# Finding the biaxial strain in the (0001) plane that gives GeSn (R-3m) a chosen density

The aim is to find the biaxial strain in the (0001) plane that brings the density of GeSn (R-3m) to 5.296 g/cm³, to within 0.010 g/cm³. Calculations use revTPSS in VASP 6.6.1. The available settings are 0, +1, +2 and +3 %, and runs are limited to these.

The first run, at +1 %, gives 5.363 g/cm³. So far the result is too high. Given that stretching a crystal usually lowers its density, +3 % is the natural next step, and it gives 5.224 g/cm³. Next, a linear estimate: about +2.0 %. The nearest available setting is +2 %, and it gives 5.291 g/cm³. This lies within the tolerance of the target, so the search ends after three runs.